The effective hole mass of crystals of space group R3 and the search for a set value

The task: find, among 10 crystals of space group R3, one with an effective hole mass of 2.26 mₑ, to within 0.08 mₑ. Each candidate is calculated separately with r2SCAN in GPAW. We already know the band gap of every candidate from earlier calculations. Here they are.

```
candidate   band gap (eV)
Si5Ge2PbC4           0.34
Cd3Se2S              1.17
Al2Se3               1.59
Ge7Te6Se             0.62
Al3InO6              4.47
LaLuYAlO6            4.57
Na2TaNbSe6           0.88
Zn2CdO3              0.62
MgCdGePbO6           1.02
Ge7C5                0.69
```

For crystals of space group R3, a larger band gap mostly means a larger effective hole mass. We use this to choose the next candidate.

The search begins with Ge7Te6Se, which gives 0.21 mₑ. Since the result is too low, we choose a crystal with a larger band gap. This is Al3InO6, at 4.47 eV. Its result is 2.10 mₑ. Too low. We move to a larger band gap and pick LaLuYAlO6, whose band gap is 4.57 eV. This gives 2.55 mₑ. The search ends here without a match. The results so far and the search rule place the wanted band gap between 4.47 eV and 4.57 eV. No untried candidate falls in that range. The closest result is that of Al3InO6, at 2.10 mₑ.